Search over the thickness of a film with (10-10) faces for a target ionisation energy of AlP (wurtzite)

We searched for the thickness of a film with (10-10) faces that brought the ionisation energy of AlP (wurtzite) to 5.726 eV, within 0.004 eV, using PBEsol calculations performed with the unnamed code. The grid of settings comprised 6.7, 10, 13.4 and 16.7 Å only.

The initial setting was 16.7 Å, giving 5.696 eV. The starting run was made at the end of the available range, and its value was too low. Only settings on one side were left, and 13.4 Å was tried next. It gave 5.705 eV. The last step had moved in the right direction but not far enough, so the next run was made further on, at 10 Å. It gave 5.723 eV. With 5.723 eV at 10 Å, the target was reached after three runs.

All runs described above are listed in the table below in the order in which they were performed.

| thickness (Å) | ionisation energy (eV) |
|---|---|
| 16.7 | 5.696 |
| 13.4 | 5.705 |
| 10 | 5.723 |